The surface energy as a selection criterion for films that contain calcium

Out of 11 films that contain calcium we seek one whose surface energy is 1.18 J/m² to within 0.03 J/m², computing the surface energy for one candidate at a time with MACE-MPA-0 in MACE 0.3.16.

The table below summarises the mean nearest-neighbour distance for each candidate, taken from earlier calculations.

```
candidate	crystal structure	film	mean nearest-neighbour distance (Å)
Ca4SbPO(100)	I4mm	11.3 Å	2.58
CaEu(11-20)	WC type	11.7 Å	3.90
CaGeBP(100)	P4/nmm	4.0 Å	2.16
CaAl2Si2(11-20)	P-3m1	8.3 Å	2.59
Ca2CuO3(010)	Immm	3.8 Å	2.04
CaRuO3(100)	Pnma	8.3 Å	2.03
Ca2N(10-11)	R-3m	9.1 Å	2.36
CaMnSi(100)	P4/nmm	9.8 Å	2.55
CaSnO3(11-20)	R-3	11.0 Å	2.11
CaPd2Si2(100)	I4/mmm	6.2 Å	2.56
CaBr2(001)	rutile	11.0 Å	2.84
```

For films that contain calcium, earlier results suggest that the mean nearest-neighbour distance and the surface energy mostly move in opposite directions. Candidates with a larger mean nearest-neighbour distance are therefore expected to have a lower surface energy.

CaEu(11-20) is calculated first, and its surface energy is 0.44 J/m². Because the last result falls short of the target, Ca4SbPO(100) is taken next for its smaller mean nearest-neighbour distance of 2.58 Å. Its result is 0.74 J/m². The result lies below the target, which points to a smaller mean nearest-neighbour distance. The next candidate is CaRuO3(100), with 2.03 Å, and it gives 1.18 J/m². That is within the tolerance, so this is the crystal the search was meant to find.